**Finding the right pressure for the lattice parameter c of La2AlGaO6 (R-3)**

The goal is to find the pressure at which the lattice parameter c of La2AlGaO6 (R-3) comes to 13.320 Å, give or take 0.020 Å. The tool for this is PBE, run in VASP 6.6.1. Runs were possible at a fixed set of values, namely 0, 5, 10, 15 and 20 GPa.

At 10 GPa, the first calculation yields 13.095 Å. The value stands too low at this point. Because pressure usually shortens the lattice parameters, the right move is clear. The search goes to 5 GPa. There it finds 13.203 Å. Following a straight line through the last two points leads to about -0.4 GPa. The nearest setting on offer is 0 GPa, and it yields 13.328 Å. It lies within the tolerance of the target. No further run is needed.